For Mn2Cd4Te3Se3 (Pm) we seek the biaxial strain in the (001) plane that brings its volume per atom to 30.33 Å³, allowing a tolerance of 0.06 Å³. The calculations are run with PBE in GPAW. It should be borne in mind that the computations are limited to -3.6, -2.4, -1.2 and 0 %.

At 0 % the calculation gives 31.20 Å³. Our value is too high at this stage. Since stretching a crystal usually gives it more volume, the next setting to try is -2.4 %, and it gives 30.34 Å³. We are within the tolerance, so the search is complete.